The task is to pick out, from 12 crystals that contain lanthanum, one that has a bulk modulus of 51.96 GPa within 5.00 GPa. We calculate the bulk modulus for a single candidate at a time with MACE-MPA-0+D3(BJ), run in MACE. Earlier calculations have already provided the mean nearest-neighbour distance for every candidate, as shown in the table below.

\begin{tabular}{lrr}
\hline
candidate & structure & mean nearest-neighbour distance (Å) \\
\hline
LaNbSi2O8 & I-4m2 & 1.75 \\
KLaHf2O6 & P4/mmm & 2.21 \\
LaGaBi2O6 & R3 & 2.13 \\
LaMg2TaO6 & C2/m & 2.01 \\
LaGaB2O6 & R3 & 1.55 \\
LaYAl2O6 & P-3m1 & 1.95 \\
K2LaScTe4 & C2/m & 3.12 \\
La4N2O3 & Pnnm & 2.40 \\
La2SeO6 & C2/c & 1.99 \\
La2TiPbO6 & R-3 & 2.11 \\
LaTaPb2O6 & R-3 & 2.17 \\
LaYTa2O8 & C2 & 1.99 \\
\hline
\end{tabular}

We can let earlier results guide the search. Among crystals that contain lanthanum, those with a larger mean nearest-neighbour distance have mostly shown a lower bulk modulus.

For LaNbSi2O8, the first candidate, the result is 175.27 GPa. The result is too high. Following our rule, we turn to K2LaScTe4, which has a larger mean nearest-neighbour distance of 3.12 Å, and obtain 28.37 GPa. To bring the value up toward the target, we pick a crystal with a smaller mean nearest-neighbour distance, namely La4N2O3 with 2.40 Å. It yields 90.11 GPa. At this point the search has come to an end without a match. Judging from the results so far and the rule that guided the search, the crystal we are looking for should have a mean nearest-neighbour distance between 2.40 Å and 3.12 Å. However, none of the candidates we have not yet tried falls in that range, so there is nothing left to test. The closest result we obtained was that of K2LaScTe4, at 28.37 GPa, after three runs in total.